## Which of the zinc vacancies in crystals that contain selenium meets a set defect formation energy

Which of 12 zinc vacancies in crystals that contain selenium has a defect formation energy of 2.398 eV, within 0.070 eV? To answer this, PBEsol calculations in VASP 6.6.1 were run for one candidate at a time. For reference, the candidates' maximum shifts of a host atom from earlier calculations were as follows.

\begin{tabular}{lrrr}
\hline
candidate & crystal structure & defect & max. shift of a host atom (Å) \\
\hline
MgZn5Se3S3 & P3m1 & Zn vacancy (site 4 of 5), cell of 35 atoms & 0.162 \\
MgZn5Se6 & Pmm2 & Zn vacancy (site 2 of 3), cell of 23 atoms & 0.255 \\
MgZn4SeS4 & R3m & Zn vacancy (site 1 of 4), cell of 29 atoms & 0.193 \\
Zn4Hg2SeS5 & R3m & Zn vacancy (site 1 of 4), cell of 35 atoms & 0.300 \\
Zn5TeSeS3 & Imm2 & Zn vacancy (site 2 of 5), cell of 29 atoms & 0.549 \\
Zn4Te3Se & P-4m2 & Zn vacancy (next to 4 Te), cell of 31 atoms & 0.224 \\
Mg2Zn3CdSe6 & P3m1 & Zn vacancy (site 1 of 3), cell of 35 atoms & 0.283 \\
Zn5HgSe6 & Pm & Zn vacancy (site 1 of 5), cell of 23 atoms & 0.226 \\
Zn3Cd3SeS5 & P3m1 & Zn vacancy (site 1 of 3), cell of 35 atoms & 0.149 \\
Zn5Te3Se2 & R3m & Zn vacancy (site 1 of 5), cell of 29 atoms & 0.275 \\
Mg2Zn3SeS4 & R3m & Zn vacancy (site 3 of 3), cell of 39 atoms & 0.087 \\
ZnBe3SeO3 & Pm & Zn vacancy, cell of 31 atoms & 0.303 \\
\hline
\end{tabular}

Earlier results for zinc vacancies in crystals that contain selenium showed that those with a larger maximum shift of a host atom mostly had a lower defect formation energy. This trend guided the choice of candidates.

For the Zn vacancy in ZnBe3SeO3, the first candidate, the result was 0.986 eV.

Since the value fell short of the target, the Zn vacancy in Mg2Zn3SeS4 was chosen for its smaller maximum shift of a host atom of 0.087 Å. Its result was 4.172 eV.

A straight line through the two latest results set the target near a maximum shift of a host atom of 0.207 Å, so the Zn vacancy in MgZn4SeS4, at 0.193 Å, was calculated next. It gave 3.356 eV.

Linear estimate of the maximum shift of a host atom at the target: about 0.317 Å. Nearest remaining candidate: the Zn vacancy in Zn4Hg2SeS5 (0.300 Å). Result: 2.817 eV.

The search ended without a match. Based on the results so far and the rule that guided the search, the wanted crystal was expected to have a maximum shift of a host atom between 0.300 Å and 0.303 Å, but no untried candidate fell in that range. The closest result was that of the Zn vacancy in Zn4Hg2SeS5, at 2.817 eV.